**Search over biaxial strain in the (001) plane for a target in-plane stress of TaWN2 (Cm)**

Target: an in-plane stress of -3.914 GPa (within 0.400 GPa) for TaWN2 (Cm). The biaxial strain in the (001) plane is varied and each setting is calculated with MACE-MPA-0 in MACE 0.3.16. The answer is limited to the computed settings, which are -1.6, -0.8, +0.8 and +1.6 %.

At +0.8 %, the starting point, the result is 2.160 GPa. The last result is too high. As more stretching needs more tensile stress, the next candidate is -1.6 %, whose run gives -4.103 GPa.

This value is close enough to -3.914 GPa, so no further runs are needed. Total: two runs. Interpolation between the runs puts the exact value of -3.914 GPa at about -1.528 %.